This search looks for the strain along [100] under uniaxial stress that brings the volume per atom of Ba2ZrSnO6 (P4/mmm) to 14.34 Å³ (tolerance 0.01 Å³). Calculations use PBEsol in VASP 6.6.1. The available settings are limited to -0.5, 0, +0.5 and +1 %, and the answer must be sought among these.

Starting point -0.5 %, result 14.29 Å³. The value so far is too low. Since stretching a crystal usually gives it more volume, the next run uses +0.5 %, which gives 14.37 Å³. The linear estimate says about +0.13 %. We ran the nearest available setting, 0 %, and got 14.33 Å³. That matches 14.34 Å³ within the tolerance. Search finished.

Here are all the runs from above, in the order they were made:

```json
[
  {"strain (%)": -0.5, "volume per atom (Å³)": 14.29},
  {"strain (%)": 0.5, "volume per atom (Å³)": 14.37},
  {"strain (%)": 0, "volume per atom (Å³)": 14.33}
]
```